# Finding the biaxial strain in the (001) plane that gives Hg4TeSe3 (P-43m) a target mean nearest-neighbour distance

At what biaxial strain in the (001) plane does the mean nearest-neighbour distance of Hg4TeSe3 (P-43m) come to 2.675 Å, within 0.001 Å? To find out, we ran Stillinger-Weber calculations in LAMMPS at several settings. Because runs can only be done at 0, +1, +2 and +3 %, the question has to be settled at one of these settings.

The first run, at 0 %, gives 2.661 Å. Our current value is too low. Physics points the way here: stretching a crystal usually moves its atoms apart. Following that, we moved to +1 % and obtained 2.667 Å. A straight line through the last two runs reaches the target at about +2.3 %. The nearest available setting is +2 %, and it gives 2.674 Å. This meets the tolerance, and the search is finished.